This search determines the biaxial strain in the (010) plane that brings the minimum direct gap of Zn6WMoN8 (Pm) to 2.54 eV (tolerance 0.01 eV). Each run is a PBEsol calculation in SIESTA 5.4.2. Lattice parameters and atomic positions were fixed at the values from an r2SCAN relaxation. Runs are available only at 0, +0.5, +1 and +1.5 %.

Run 1 at 0 %: 2.57 eV. The first result, obtained at the outermost setting, exceeds the target. All remaining settings therefore lie in one direction, and the next run, with +1 %, gives 2.51 eV.

A linear estimate from the last two runs puts the target near +0.50 %. The closest setting available is +0.5 %, and it yields 2.54 eV. The result matches the target of 2.54 eV within the tolerance, so the search stops after three runs.